# Searching among crystals that contain aluminium for a given minimum direct gap

Which of 10 crystals that contain aluminium has a minimum direct gap of 1.4 eV, within 0.1 eV? To answer this, we calculate the minimum direct gap of one candidate after another with PBEsol in VASP. We begin from the values of formation energy found in earlier calculations, which are given for each candidate in the table.

```
candidate          formation energy (eV/atom)
LaAl2BiO6 (R32)                         -2.83
YAl5N6 (P3m1)                           -1.41
AlTlF4 (I4/mcm)                         -2.99
Al3As3N8 (Pm)                           -0.34
Al5GaN6 (P-6m2)                         -1.24
Al5In3Sb8 (P3m1)                        -0.07
LaAl2Bi5O12 (Cm)                        -2.00
ScAlCu2O4 (P-6m2)                       -2.23
AlBiO3 (R-3c)                           -2.19
ScAl2InN4 (P2/m)                        -1.07
```

Earlier results for crystals that contain aluminium show that those with a higher formation energy mostly have a smaller minimum direct gap. This guides the choice of the next candidate. We begin with LaAl2Bi5O12, for which the calculation gives 2.8 eV. Since the value is too high, the next candidate should have a higher formation energy. We choose ScAl2InN4 (-1.07 eV/atom), which gives 1.9 eV. From a linear estimate based on the last two results, the target should lie at a formation energy of about -0.55 eV/atom. The nearest candidate left is Al3As3N8 (-0.34 eV/atom), which gives 1.1 eV. Let us summarize the search. Following its rule and the results gathered, one expects the desired crystal to have a formation energy no lower than -1.07 eV/atom and no higher than -0.34 eV/atom. Inspection of the remaining candidates shows that none has a formation energy in this interval, so the search yields no crystal. For comparison, Al3As3N8 gave the closest value, 1.1 eV, over the three runs carried out.